Search over strain along [001] under uniaxial stress for a target uniaxial stress of SrHfZn2 (P4/mmm)

At which strain along [001] under uniaxial stress does the uniaxial stress of SrHfZn2 (P4/mmm) reach 1.04 GPa, within 0.10 GPa? PBE calculations in VASP answer this. No setting other than -2, -1, +1 and +2 % can be run.

We start at -1 % and obtain -0.55 GPa. The value so far is too low. Since more stretching needs more tensile stress, the next setting is +2 %, which gives 1.05 GPa. The result is close enough to 1.04 GPa, and the search ends here. Between the runs, interpolation gives about +1.98 % for a value of exactly 1.04 GPa.